Which of 12 crystals that contain bromine has a volume per atom of 18.8 Å³, within 0.5 Å³? The volume per atom is calculated for one candidate at a time with PBE+D3(BJ) in GPAW. The table below lists the mean atomic mass of each candidate, which is already known.

| candidate | mean atomic mass (u) |
|---|---|
| MoTe4Br (P-1) | 114.38 |
| ScVAs2Br2 (Pm) | 67.59 |
| ZrHfBr7Cl (P1) | 86.45 |
| Hf2Ti2BrN4Cl3 (Pm) | 57.92 |
| MgZnBr4 (P2/m) | 68.22 |
| CrBr2 (CdI2 type) | 70.60 |
| LiInI2Br2 (P2/m) | 89.23 |
| HfTiBrN2Cl (Pm) | 61.62 |
| ZrHfBr4Cl4 (P2) | 73.11 |
| TiIrBr6 (C2) | 89.94 |
| GaSbBr (P-3m1) | 90.46 |
| Ru2Br5Cl (Amm2) | 79.64 |

The choice is guided by earlier results for crystals that contain bromine. In these, the crystals with a higher mean atomic mass mostly also have a larger volume per atom.

We start with MgZnBr4, which gives 25.7 Å³. This is too high, so the next candidate should have a lower mean atomic mass. We take Hf2Ti2BrN4Cl3, whose mean atomic mass is 57.92 u. It gives 18.5 Å³. This matches the target of 18.8 Å³ within the tolerance, so this crystal is the one we are looking for.